**Which of the crystals of space group P-3m1 reaches a target volume per atom**

The question is which of 11 crystals of space group P-3m1 has a volume per atom of 19.10 Å³, to within 0.60 Å³. We answer it with r2SCAN calculations in VASP, one candidate at a time.

Each candidate's mean atomic mass, known in advance, appears in the table below.

| candidate | mean atomic mass (u) |
|---|---|
| Ga2Si3 | 44.7 |
| GeSn2 | 103.3 |
| Mg2ZnO3 | 27.0 |
| YbZn2F2 | 68.4 |
| Si2B3 | 17.7 |
| Ti2C3 | 26.4 |
| Mo3C2 | 62.4 |
| La2O3 | 65.2 |
| SiC2 | 17.4 |
| Sn3P2 | 83.6 |
| Si2C | 22.7 |

For crystals of space group P-3m1, earlier results link a higher mean atomic mass to a larger volume per atom in most cases, which directs the search. A first calculation for Si2C gives 13.14 Å³. Being below the target, this points to a crystal with a higher mean atomic mass, and Ga2Si3, at 44.7 u, yields 18.23 Å³. To bring the value up, we select La2O3, whose mean atomic mass of 65.2 u is higher, and obtain 16.36 Å³. For La2O3, the value departs from the target instead of approaching it, so mean atomic mass only partly guides the choice. We proceed with further candidates. Being below the target, this points to a crystal with a higher mean atomic mass, and YbZn2F2, at 68.4 u, yields 19.19 Å³. This crystal meets the requirement, and no further candidates need checking.